We want to find the strain along [1-100] under uniaxial stress at which the transverse strain of Hf2Ti2C3N (R3m) comes to 0.27 %, to within 0.03 %, using PBE calculations in VASP. The setup allows runs at -1.6, -0.8, +0.8 and +1.6 % only, and nothing in between.

At +0.8 %, the starting point, the result is -0.16 %. Our current value was too low. Physics helps here: a crystal that is stretched in one direction usually shrinks across it. That fixes the side of the next setting, -0.8 %, and the run there gave 0.16 %. From a linear estimate through the last two points, the target lies near -1.35 %. We ran the closest available setting, -1.6 %, and obtained 0.33 %. We stopped here with no setting inside the tolerance. The results for -1.6 % and -0.8 %, two neighbouring settings, lie on either side of 0.27 %. The closest is -1.6 % with 0.33 %, and a straight line between the two points reaches the target near -1.32 %.